Among 10 crystals that contain nitrogen, I looked for one with a minimum direct gap of 1.0 eV (within 0.1 eV), calculating candidates one by one with PBEsol in FLEUR MaX-R8.1. These values refer to structures relaxed beforehand with PBE.

The candidates and their known mean atomic masses are as follows.

```
candidate         mean atomic mass (u)
Sc3InN4 (Cmmm)                   38.21
ScBN2 (P3m1)                     20.95
Sc5Al2N7 (R-3m)                  26.91
Sc2GaN3 (Immm)                   33.61
AlB3N4 (P3m1)                    14.43
YAlN2 (I4_1/amd)                 35.98
YSc2InN4 (P4mm)                  43.71
YScInN3 (P3m1)                   48.45
ScAl3N4 (P-43m)                  22.74
Sc3InN4 (I4/mmm)                 38.21
```

Earlier results for crystals that contain nitrogen show that those with a higher mean atomic mass mostly have a smaller minimum direct gap, and this is used to guide the choice of candidates.

The first candidate is YSc2InN4, with a calculated minimum direct gap of 0.4 eV. That is too low, so the next candidate should have a lower mean atomic mass: Sc3InN4 (I4/mmm), at 38.21 u. It gave 0.7 eV. A linear estimate from the last two results points to a mean atomic mass near 32.71 u. The closest remaining candidate is Sc2GaN3, at 33.61 u, which gives 1.7 eV. Draw a straight line through the last two points. It reaches the target at a mean atomic mass of roughly 36.83 u. YAlN2, at 35.98 u, is the closest match left. It gives 1.1 eV. The search ends with YAlN2, whose result of 1.1 eV meets the target.